The target is a Fermi velocity of 15.7 ×10⁵ m/s within 0.4 ×10⁵ m/s. Candidates are 13 crystals of space group I4/mmm, calculated successively with AM05 in VASP 6.6.1.

The mean nearest-neighbour distance of each candidate is known from earlier calculations, as listed below.

```
candidate  mean nearest-neighbour distance (Å)
Ti3Ag                                    2.778
V2Ga                                     2.551
VAl3                                     2.643
Cu2Ir                                    2.552
Au2Pd                                    2.769
Sn                                       3.249
Cu3Au                                    2.625
Ag3Au                                    2.866
AgSn3                                    3.188
V2Al                                     2.547
AgAu2                                    2.808
Zr2Ag                                    2.988
Al3Cu                                    2.749
```

The choice is guided by earlier results for crystals of space group I4/mmm: those with a larger mean nearest-neighbour distance mostly have a higher Fermi velocity.

Cu3Au is tried first, with a Fermi velocity of 10.3 ×10⁵ m/s.

The result falls short of the target. Next is Ag3Au, with a larger mean nearest-neighbour distance of 2.866 Å, which yields 12.9 ×10⁵ m/s.

A straight line through the last two results puts the target at a mean nearest-neighbour distance of about 3.126 Å. Of the remaining candidates, AgSn3 (3.188 Å) comes nearest and gives 10.2 ×10⁵ m/s.

AgSn3 departs from the expected trend, moving away from the target. Factors beyond the mean nearest-neighbour distance matter, and the search continues. Since the value lies below the target, we turn to Sn, whose mean nearest-neighbour distance is larger at 3.249 Å. It gives 15.4 ×10⁵ m/s.

This crystal fulfils the requirement, and the search is complete after four runs.